On the biaxial strain in the (001) plane needed for a given mean nearest-neighbour distance in Mg2Zn3O5 (Cm)

For Mg2Zn3O5 (Cm), the aim is a mean nearest-neighbour distance of 1.9747 Å, within 0.0008 Å, and the biaxial strain in the (001) plane needed for it is sought through calculations with rigid-ion Morse in LAMMPS 22 Jul 2025. Runs could be performed at -2.4, -1.2, 0, +1.2 and +2.4 % and at no other settings.

The search begins at -1.2 %, which gives 1.9625 Å. Here the value was too low, and stretching a crystal usually moves its atoms apart. The next setting chosen on that basis was +1.2 %, giving 1.9709 Å. By a linear estimate from the last two runs, the target lies at about +2.3 %. At +2.4 %, the nearest setting available, the value is 1.9744 Å. That result is within the tolerance, and no further runs were needed.